At which strain along [100] under uniaxial stress does TiAl (P4/mmm) have a volume per atom of 16.65 Å³? A deviation of up to 0.02 Å³ is accepted. The search uses EAM calculations run in LAMMPS 22 Jul 2025. No runs can be made at settings other than -2, -1, 0, +1 and +2 %.

Run 1: 0 %. Result: 16.73 Å³. Status: the value is too high. Known relation: stretching a crystal usually gives it more volume. Next setting: −2 %. Result: 16.57 Å³. A linear estimate from the last two runs gives about −1.0 %. The closest setting available is −1 %. The run there gives 16.65 Å³. The condition is fulfilled. No further runs are needed.